### A screen of crystals of space group Cm for a chosen volume per atom

The task is to find, among 15 crystals of space group Cm, a crystal with a volume per atom of 22.808 Å³, within 0.700 Å³. Each candidate is calculated in turn with AM05 in SIESTA 5.4.2.

Below, each candidate is listed with its mean atomic mass, which we already know.

<table>
<tr><th>candidate</th><th>mean atomic mass (u)</th></tr>
<tr><td>Hf2SiGe3N8</td><td>51</td></tr>
<tr><td>HfGeSn2O8</td><td>51</td></tr>
<tr><td>AlB6Sb3N4</td><td>37</td></tr>
<tr><td>Ga2SbP</td><td>73</td></tr>
<tr><td>MnHgS2</td><td>80</td></tr>
<tr><td>Si3Ge5</td><td>56</td></tr>
<tr><td>Si5C7</td><td>19</td></tr>
<tr><td>Mg3Zn3Te2Se4</td><td>70</td></tr>
<tr><td>AlB6As3N4</td><td>27</td></tr>
<tr><td>Cu6SeS5</td><td>52</td></tr>
<tr><td>CoNiPt6Si8</td><td>95</td></tr>
<tr><td>Ti2Tl2AsPSe10</td><td>88</td></tr>
<tr><td>Al3Ga3Sb2As4</td><td>69</td></tr>
<tr><td>AlB6P3N4</td><td>17</td></tr>
<tr><td>CuAg2TeS3Cl</td><td>67</td></tr>
</table>

In earlier results for crystals of space group Cm, mean atomic mass and volume per atom mostly rise together: a higher mean atomic mass tends to mean a larger volume per atom. The first candidate is Hf2SiGe3N8, with a volume per atom of 11.023 Å³. That is too low, so the next candidate should have a higher mean atomic mass: Ti2Tl2AsPSe10, with 88 u. It gives 29.061 Å³. From a straight line through the last two points, the target should sit at a mean atomic mass of about 75 u. Ga2SbP, at 73 u, is the closest one left and gives 24.597 Å³. A straight line through the last two results puts the target at a mean atomic mass of about 67 u. Of the crystals left, CuAg2TeS3Cl comes nearest, at 67 u, and gives 22.947 Å³. With this result within the tolerance, we have found our crystal after four runs in total.